# Searching crystals of space group P3m1 for a specified effective electron mass

Among 8 crystals of space group P3m1, one with an effective electron mass of 1.162 mₑ to within 0.020 mₑ is sought. Candidates are calculated one after another, using r2SCAN in VASP 6.6.1. The calculations used structures previously relaxed with PBE. Values of band gap for the candidates, as obtained in earlier calculations, are collected below.

```
candidate      band gap (eV)
Pb3TeSeS               0.861
ScAlGa2N4              2.772
YAlGa4N6               2.147
LaLuO3                 4.635
Al6Sb2As3P             0.793
MgGeO2                 1.648
BaSrCaMgSn2O8          2.575
YAlBN3                 1.747
```

For crystals of space group P3m1, earlier results indicate that the effective electron mass is mostly larger where the band gap is larger. This trend is used to select the next candidate.

The first candidate is YAlBN3, with a calculated effective electron mass of 0.338 mₑ. The result is too low. The next candidate therefore has a larger band gap: LaLuO3, at 4.635 eV, which gives 1.171 mₑ. The value is within the tolerance of the target, so this is the crystal that was looked for, and two runs were needed.